# Tuning the volume per atom of V5SiB2 (I4/mcm) by strain along [100] under uniaxial stress

The question here concerns V5SiB2 (I4/mcm): for what strain along [100] under uniaxial stress is its volume per atom equal to 11.40 Å³, within 0.01 Å³? I address it with PET-OMat-S, as implemented in UPET. Calculations are available only at the following settings: -1.2, 0, +1.2 and +2.4 %.

The first run, at 0 %, gives 11.24 Å³. The value so far is too low. Since stretching a crystal usually gives it more volume, I move to +1.2 %, which gives 11.33 Å³. A linear estimate from the last two results places the target near +2.1 %. I therefore ran at +2.4 %, the closest setting available, which gives 11.41 Å³. This lies within the tolerance of the target, so I end the search here, after three runs.